Target: a volume per atom of 11.799 Å³ for Fe2CoNi (P2/m), within 0.020 Å³. To get there, the biaxial strain in the (100) plane is changed and each run is calculated in LAMMPS with MEAM. The available settings are 0, +0.8, +1.6 and +2.4 %, and no others can be run.

At 0 % the result is 11.431 Å³. Current value too low. As stretching a crystal usually gives it more volume, +0.8 % is the setting to try now. It gives 11.554 Å³.

Straight-line estimate: +2.39 %. The run at +2.4 %, nearest to it, yields 11.803 Å³. Close enough to 11.799 Å³. Stopped after three runs.